**Searching among crystals that contain germanium for a given minimum direct gap**

Worked exercise: from a list of 9 crystals that contain germanium, identify one with a minimum direct gap of 0.8 eV, give or take 0.1 eV. The calculations use HSE06@PBE in GPAW and are done one by one. All geometries were taken from earlier relaxations with PBEsol.

For every candidate the mean atomic mass is known beforehand, as listed here.

```
candidate            mean atomic mass (u)
ZnGeO3 (R-3c)                       37.20
GeSnSe4 (I-4)                       84.54
Cs2Ge2Br3Cl3 (P4mm)                 75.71
SiGePb2O8 (P-4m2)                   53.59
Mg4SiGeSn2N8 (P1)                   34.21
BaGeO3 (R-3m)                       51.59
HfGe5N8 (I-4)                       46.69
Ge5Te2Se2S (Cm)                     80.84
Ge2SnN4 (P2_1/m)                    45.71
```

Among crystals that contain germanium, a higher mean atomic mass has mostly gone with a smaller minimum direct gap in earlier results, and this guides which candidate to try. Starting with HfGe5N8, the calculation gives 2.8 eV. Too high, so a higher mean atomic mass is wanted. We take Ge5Te2Se2S (80.84 u), which yields 0.5 eV. The straight line through the last pair of results reaches the target at a mean atomic mass of about 76.39 u. We therefore take Cs2Ge2Br3Cl3, whose mean atomic mass is 75.71 u, and find 1.0 eV. The search closes without a result. Both the rule used to choose candidates and the values computed so far point to a mean atomic mass in the interval from 75.71 u to 80.84 u, and no candidate left untested lies in it. Of the crystals examined, Cs2Ge2Br3Cl3 came closest, at 1.0 eV.